Target mean nearest-neighbour distance for Sc2Si2O7 (C2/m): a search over biaxial strain in the (001) plane

Here the biaxial strain in the (001) plane is varied until the calculated mean nearest-neighbour distance of Sc2Si2O7 (C2/m) lies within 0.0007 Å of 1.7220 Å. All runs use PET-OMat-S+D3(BJ) in UPET 0.3.1. The available settings are -2, -1, 0, +1 and +2 %, and runs at any other setting are not possible.

The initial run is made at +1 % and returns 1.7206 Å. The value obtained so far is too low. Because stretching a crystal usually moves its atoms apart, the search moves to +2 %, which gives 1.7243 Å. No available setting meets the tolerance. The target of 1.7220 Å lies between the results of the neighbouring settings +1 % and +2 %, but both miss it by too much. Of the two, +1 % comes closest with 1.7206 Å, and linear interpolation places the target at roughly +1.4 %.